Calculations with GFN1-xTB in tblite are used to find the biaxial strain in the (001) plane for which BeTe (zinc blende) attains a mean nearest-neighbour distance of 2.405 Å, to within 0.001 Å. The settings considered here are restricted to 0, +0.75, +1.5 and +2.25 %.

A first calculation at +0.75 % gives 2.412 Å.

It is known that stretching a crystal usually moves its atoms apart. With the current value too high, the calculation was therefore repeated at 0 %, which yielded 2.405 Å. This lies within the tolerance, and the search was concluded after two runs.